**Finding a wanted minimum direct gap among crystals that contain nitrogen**

The aim is to find which of 16 crystals that contain nitrogen has a minimum direct gap of 1.49 eV, within 0.10 eV. The minimum direct gap is calculated with TPSS in VASP 6.6.1, one candidate at a time. The atomic positions and cell shapes were optimized in advance with another method, PBEsol. For all candidates, the mean atomic mass is available in advance, as shown below.

```
candidate   structure  mean atomic mass (u)
MgZrAl4N6          Cm                    26
AlGa7N8          P3m1                    39
GaAlN2          P-4m2                    31
Mg2SiSnN4         I-4                    31
Sc2AlN3        I4/mmm                    26
AlGaAsN    I2_12_12_1                    46
MgAl4GeN6          Cm                    24
Sn3N4            P31c                    59
Si3N4          P6_3/m                    20
B2PN              R3m                    17
Sc2ZnGeN4       P-6m2                    35
MgZnSi2N4          Pc                    25
ScGaIn2N4         R3m                    50
Si3Ge3N8           R3                    30
Ge3N4            P31c                    39
GeSnN2            R3m                    55
```

In earlier results for crystals that contain nitrogen, those with a higher mean atomic mass mostly had a smaller minimum direct gap. The search relies on this trend when choosing candidates.

1. The search begins with Si3Ge3N8, and the calculation gives 3.11 eV.
2. The value exceeds the target. The next choice is AlGaAsN, which has a higher mean atomic mass of 46 u, and the calculation gives 1.44 eV.

This is close enough to the target of 1.49 eV, and the search among the crystals ends here.